Calculations with LDA in ABINIT were used to find at which pressure the lattice parameter a of LiAlSi (half-Heusler) came to 5.73 Å, within 0.01 Å. Runs were possible only at 0, 2.5, 5, 7.5 and 10 GPa.

At 0 GPa, the first result was 5.84 Å.

The last value was too high. The next setting, 2.5 GPa, was taken from the side indicated by the fact that pressure usually shortens the lattice parameters, and the run gave 5.77 Å.

A linear estimate from the last two runs put the target at about 3.9 GPa, so the next run was at 5 GPa, the closest setting available. It gave 5.71 Å.

Since 2.5 GPa and 5 GPa are neighbouring settings and their results enclosed 5.73 Å, no further runs were possible. Neither was within the tolerance. The closest value, 5.71 Å, came from 5 GPa, and a straight line between the two results reached the target at about 4.2 GPa.